## Which of the crystals of space group R3 that contain antimony has the mean nearest-neighbour distance we are after

Here is the search for a mean nearest-neighbour distance of 2.71 Å, within 0.03 Å, among 11 crystals of space group R3 that contain antimony. Each candidate was calculated in turn with r2SCAN in the unnamed plane-wave code. Each candidate's mean atomic mass was known in advance:

```
candidate,mean atomic mass (u)
SnSb2O6,50.9
Pt4BiSb7,153.5
LiNbAgSbO6,42.5
Na2Sb2S3O3,43.4
NaLiNbSbO6,34.1
LiNbSbHO6,31.9
Li2NbSbO6,32.5
KLiNbSbO6,35.7
InNi2SbO6,45.0
Pt4Bi3Sb5,168.0
Pt4Bi7Sb,197.1
```

For crystals of space group R3 that contain antimony, previous results suggest that the mean atomic mass and the mean nearest-neighbour distance mostly rise together. Candidates with a higher mean atomic mass should therefore have a larger mean nearest-neighbour distance, and I chose on that basis.

SnSb2O6 came first and gave 2.03 Å. With the result too low, Pt4Bi3Sb5 came next because of its higher mean atomic mass (168.0 u). It gave 2.72 Å. The target is met by Pt4Bi3Sb5, with 2.72 Å, and the search needed two runs.